The uniaxial stress of BaCu2S2 (I4/mmm) is to be brought to −2.35 GPa, within 0.20 GPa, by adjusting the strain along [100] under uniaxial stress. All runs use PBEsol in GPAW 26.7.0. Only the settings -2, -1, +1 and +2 % are accessible to the calculations.

The first run, at +2 %, gives 2.35 GPa. At this stage the result is too high. It is known that more stretching needs more tensile stress. The search therefore moves to −1 %, where the value is −1.24 GPa.

A linear estimate from the last two results places the target near −1.9 %. At −2 %, the closest setting available, the value is −2.49 GPa. The target is thereby reached within the tolerance, which ends the search after a total of three runs.